Which biaxial strain in the (0001) plane yields a density of 2.32 g/cm³ (within 0.01 g/cm³) for CaH2O2 (P-3m1)? We answer with PBE+D3(BJ) calculations in VASP. Runs are possible at -1.5, -0.75, 0, +0.75 and +1.5 %, and at no other setting.

A first run at +1.5 % returns 2.27 g/cm³. The current result is too low. We use the fact that stretching a crystal usually lowers its density and choose +0.75 % as the next setting. This run gives 2.29 g/cm³. The direction is right, the step too small. At 0 %, further on, we obtain 2.32 g/cm³. This matches the target 2.32 g/cm³ within the tolerance, so no further run is needed. The search uses three runs.

The following table collects the runs in the sequence in which they are carried out.

| strain (%) | density (g/cm³) |
|---|---|
| 1.5 | 2.27 |
| 0.75 | 2.29 |
| 0 | 2.32 |